**Crystals of three elements screened by minimum direct gap**

Task: among 12 crystals of three elements, find one with a minimum direct gap of 0.494 eV, within 0.060 eV. The minimum direct gap is calculated one candidate at a time with LDA in GPAW. Geometries were taken from PBEsol relaxations done before these calculations. The mean atomic mass is already known for every candidate:

\begin{tabular}{lr}
\hline
candidate & mean atomic mass (u) \\
\hline
AlGa5As6 (Pm) & 69 \\
Ce2ZrO6 (P-3m1) & 52 \\
ZrHfSe4 (Pc) & 98 \\
B2PN (R3m) & 17 \\
CuPN2 (I-42d) & 31 \\
TiNiSn (half-Heusler) & 75 \\
GaInO3 (R3c) & 47 \\
TaNbO5 (I4mm) & 51 \\
Mg2TiO4 (I-42d) & 23 \\
GeTeO4 (Cmmm) & 44 \\
Al2AsP (F-43m) & 40 \\
LiBeP (P4/nmm) & 16 \\
\hline
\end{tabular}

Among crystals of three elements, those with a higher mean atomic mass mostly have a smaller minimum direct gap, according to earlier results. The choice follows that.

The first candidate is GeTeO4. Its minimum direct gap comes out as 1.599 eV. To bring the value down, the next candidate has a higher mean atomic mass: AlGa5As6 (69 u). It returns 0.508 eV. The search ends here, after two runs. This crystal is the one sought.